Using VASP with PBEsol, runs at several settings were made to find the biaxial strain in the (001) plane at which the volume per atom of Ba2ZrTiO6 (Amm2) is 14.518 Å³, within 0.030 Å³. Only the settings 0, +1, +2 and +3 % were available for the runs.

The search begins at 0 %, where the result is 13.924 Å³. It is known that stretching a crystal usually gives it more volume. As the current value was too low, this pointed towards +2 %, and that run returned 14.304 Å³.

According to a straight line through the last two points, the target lies at about +3.1 %. The nearest setting that can be used is +3 %, which gives 14.502 Å³. Since this result lies within the tolerance, the search was complete after three runs.